Which of the crystals of space group P3m1 has the wanted mean nearest-neighbour distance

There are 14 crystals of space group P3m1 to choose from. We want one whose mean nearest-neighbour distance is 2.05 Å, to within 0.03 Å. The mean nearest-neighbour distance is calculated for each candidate in turn, with GPAW at the PBE level. Known values of mean atomic mass for the candidates:

```
candidate   mean atomic mass (u)
PdPtPbSb                     158
Na2AuBr2Cl                    73
Cd3SnSe2S2                    85
Sc3AlIn2N6                    40
MgZn2CdO4                     41
GaCuSe2                       73
HfHgSbN                      129
Cd6Se5S                       92
HfSi2GeO8                     36
K2Sn2CS                       60
LiGaSeS                       47
ZnCdTe2                      108
NaBiSe2                       97
MnNiTeSe                      80
```

We pick candidates using earlier results for crystals of space group P3m1. In that group, mean atomic masses and mean nearest-neighbour distances mostly rise together. For Cd6Se5S, the first candidate, we get 2.65 Å. Since the value is too high, we look for a lower mean atomic mass. HfSi2GeO8 has 36 u. It gives 1.68 Å. From a linear estimate, the target sits at a mean atomic mass of about 57 u. K2Sn2CS (60 u) is the closest candidate left. We get 2.69 Å. A linear estimate from the last two points suggests a mean atomic mass near 45 u. The closest remaining crystal is LiGaSeS, at 47 u. The result is 2.58 Å. Too high. We move to a lower mean atomic mass and try Sc3AlIn2N6 (40 u). The result is 2.07 Å. This crystal meets the target of 2.05 Å within the tolerance. We stop here, after five runs.